We want to find the strain along [001] under uniaxial stress at which ScAlInN3 (Imm2) has a band gap of 1.795 eV, to within 0.008 eV, using PBEsol in VASP. The settings open to us are 0, +0.8, +1.6 and +2.4 %, and no runs are possible in between.

The search begins at 0 %, where the value is 1.855 eV. Since the extreme setting we began with gave a value that was too high, the search could only proceed in one direction. Running +0.8 % next gave 1.797 eV. The result is within the tolerance, which completes the search after two runs.